Our target is a band gap of 3.777 eV, with a tolerance of 0.070 eV. The candidates are 12 crystals that contain strontium. We compute their band gaps one by one with B3LYP in VASP. All crystal structures had been optimized with r2SCAN before the calculations.

The mean atomic mass of each candidate is already known. It is listed below.

\begin{tabular}{lrr}
\hline
candidate & structure & mean atomic mass (u) \\
\hline
Sr3SeS2 & P-3m1 & 67.66 \\
SrCdPF & P4/nmm & 62.50 \\
SrTiO3 & cubic perovskite & 36.70 \\
SrMgTe2 & R-3m & 91.78 \\
Sr2ZrTiO6 & P4mm & 41.03 \\
Ba3Sr5Ti8O24 & P4/mmm & 40.43 \\
BaSrTi2O6 & P4/mmm & 41.67 \\
Sr2TiO4 & I4/mmm & 41.01 \\
SrGaBO4 & Pnma & 33.16 \\
SrSnO3 & Imma & 50.87 \\
SrSnO3 & cubic perovskite & 50.87 \\
SrPbTe2 & R-3m & 137.50 \\
\hline
\end{tabular}

Earlier results give us a guide for crystals that contain strontium. In them, the mean atomic mass and the band gap mostly move in opposite directions. So a higher mean atomic mass points to a smaller band gap.

First we take Sr3SeS2. Its band gap is 3.672 eV. That value is too low. A lower mean atomic mass should help, so we try SrCdPF (62.50 u). The result is 2.514 eV. With SrCdPF, the search took a step backwards. The mean atomic mass is evidently not the only influence. We keep searching. We are below the target. We therefore move to a lower mean atomic mass. The candidate SrGaBO4 has 33.16 u and gives 5.744 eV. This is too high. So we choose a crystal with a higher mean atomic mass: SrSnO3 (Imma), with 50.87 u. It gives 3.717 eV. The result agrees with the target 3.777 eV within the tolerance. The search ends with this crystal after four runs.